Among 10 crystals that contain copper, one with a longitudinal speed of sound of 6.6 km/s, within 0.1 km/s, is to be found. Candidates are calculated one by one with MACE-MPA-0 in MACE. The table below lists the candidates with their mean atomic mass, which is already known.

| candidate | mean atomic mass (u) |
|---|---|
| ScAlCu2O4 (P-6m2) | 32.88 |
| Co2Cu (I4/mmm) | 60.47 |
| Mn3Cu3Sn2 (Amm2) | 74.11 |
| CuPbS2 (P4/mmm) | 83.72 |
| NiCu2Sn (Pm) | 76.12 |
| CoCu2Pt (P4mm) | 95.28 |
| Zn3CuO4 (Cm) | 40.46 |
| TiCu (Pmma) | 55.71 |
| Co2Cu (CdI2 type) | 60.47 |
| NiCu2Sn (Cmcm) | 76.12 |

Among crystals that contain copper, a higher mean atomic mass mostly goes with a lower longitudinal speed of sound, according to earlier results. This helps us choose the next candidate.

For the first candidate, Co2Cu (CdI2 type), we obtain a longitudinal speed of sound of 5.7 km/s.

Too low. We therefore choose Zn3CuO4, whose mean atomic mass is lower (40.46 u), and find 5.5 km/s.

The value for Zn3CuO4 is further from the target than before. This shows that the mean atomic mass alone does not fix the result, and the search continues. Since the value is too low, we look for a lower mean atomic mass. ScAlCu2O4, at 32.88 u, gives 6.6 km/s.

That matches the target of 6.6 km/s, and the search is complete.